# Looking among crystals that contain indium for a given minimum direct gap

Aim: find which of 11 crystals that contain indium reaches a minimum direct gap of 1.25 eV, give or take 0.10 eV. Method r2SCAN, program GPAW 26.7.0, one crystal at a time. The mean atomic mass of each candidate, known before the search:

```
candidate,mean atomic mass (u)
VIn2PO8 (Amm2),36.63
InBP2 (P-4m2),46.89
InCuGeSe4 (I-4),80.98
CaZrIn2O6 (R32),45.69
Ti2InAgO6 (I-42m),41.44
NaInO2 (I-42d),42.45
Ba2NbInO6 (P4/mmm),57.84
Sc2AlIn3N6 (Amm2),45.45
InI (rock salt),120.86
InF3 (ReO3 type),42.95
InGe3H3O6 (R3m),33.21
```

My choice follows earlier results for crystals that contain indium, in which a higher mean atomic mass mostly came with a smaller minimum direct gap. I start with CaZrIn2O6: 3.54 eV. Above target, so I go to InCuGeSe4, with a higher mean atomic mass of 80.98 u, and get 1.05 eV. Too low. I switch to a lower mean atomic mass, choosing Ba2NbInO6 at 57.84 u: 1.81 eV. Stopping the search. The rule I followed, together with the results so far, points to a mean atomic mass between 57.84 u and 80.98 u for the crystal I am after. I have no untried candidate in that window. Of everything I computed, InCuGeSe4 came closest, at 1.05 eV.